**Picking from crystals that contain hafnium the crystal closest to a target mean nearest-neighbour distance**

Target: a mean nearest-neighbour distance of 2.6249 Å, give or take 0.0100 Å. Candidates: 12 crystals that contain hafnium. Method: r2SCAN+D3(BJ) in VASP, one crystal per run. The table lists the known mean atomic mass of each candidate.

<table>
<tr><th>candidate</th><th>structure</th><th>mean atomic mass (u)</th></tr>
<tr><td>HfPtSe2S2</td><td>P3m1</td><td>99</td></tr>
<tr><td>ZrHfS4</td><td>P3m1</td><td>66</td></tr>
<tr><td>Hf3TeSe3S2</td><td>P3m1</td><td>107</td></tr>
<tr><td>HfNb2Te6</td><td>P-31m</td><td>126</td></tr>
<tr><td>HfTiTe2Se2</td><td>Pm</td><td>107</td></tr>
<tr><td>HfPt2TeSe3S2</td><td>Cm</td><td>111</td></tr>
<tr><td>HfSnSe3S</td><td>P3m1</td><td>94</td></tr>
<tr><td>HfTiSe4</td><td>P2/m</td><td>90</td></tr>
<tr><td>Hf2PtS6</td><td>C2/m</td><td>83</td></tr>
<tr><td>ZrHfTaNbSe8</td><td>Pm</td><td>98</td></tr>
<tr><td>ZrHfBr8</td><td>P2</td><td>91</td></tr>
<tr><td>HfTe2</td><td>CdI2 type</td><td>145</td></tr>
</table>

For crystals that contain hafnium, earlier results point one way: a higher mean atomic mass mostly comes with a larger mean nearest-neighbour distance. The choice of candidate follows this.

1. The first crystal calculated is ZrHfBr8. Result: 2.5371 Å.
2. The result is below the target, so we move to a higher mean atomic mass. Hf3TeSe3S2 has 107 u and gives 2.6290 Å.

So this is the crystal we were looking for.